## Sheets that contain tellurium: a search by ionisation energy

The candidates are 8 sheets that contain tellurium. The goal is an ionisation energy of 5.33 eV, within 0.02 eV. We calculate the ionisation energy of one candidate after another, with r2SCAN+rVV10 in VASP. The geometries used here were relaxed with another method, PBEsol.

Each candidate has a known band gap from earlier calculations. See the table.

```
candidate	band gap (eV)
WMoTe4	1.29
BiSbTe3	1.05
GeTe	0.60
InTe	1.58
BiSb3Te6	0.98
ZnTe	1.27
GaTe	1.85
Bi3SbTe6	1.14
```

Earlier results for sheets that contain tellurium help here. In these, the ionisation energy is mostly higher when the band gap is larger.

Start with BiSbTe3. The result is 5.28 eV.

The result is below the target. We pick a crystal with a larger band gap. This is ZnTe, at 1.27 eV. It gives 5.32 eV.

This crystal fits. The search stops here.